We want to find the strain along [1-100] under uniaxial stress at which the volume per atom of ScInN2 (R-3m) comes to 11.70 Å³, to within 0.01 Å³, and use PET-MAD-S 1.6+D3(BJ) calculations in UPET for this purpose. We cannot choose the setting freely, because runs are possible only at -1.2, 0, +1.2 and +2.4 %.

The search begins at 0 %, where the value is 11.77 Å³. As stretching a crystal usually gives it more volume, and the present value is too high, the search moves towards −1.2 %. With this setting we obtain 11.69 Å³.

With this value inside the tolerance, the search is complete after two runs. Interpolating between the calculated points gives about −1.05 % as the setting for exactly 11.70 Å³.